Calculations with PBEsol in VASP 6.6.1 are used to find the pressure at which the mean nearest-neighbour distance of MgGeN2 (P3m1) matches 1.8573 Å, with a tolerance of 0.0010 Å. Runs were possible at 0, 2, 4, 6 and 8 GPa only, and the discussion below is confined to these settings.

The first calculation, at 0 GPa, gives 1.8752 Å. At 2 GPa, the calculation gives 1.8688 Å. This setting was selected because the preceding value was too high and because pressure usually brings the atoms closer together. Linear estimation from the two latest runs suggests a setting of about 5.6 GPa. The nearest available choice, 6 GPa, is calculated next and yields 1.8571 Å. This is sufficiently close to the target value of 1.8573 Å, and the search ends here.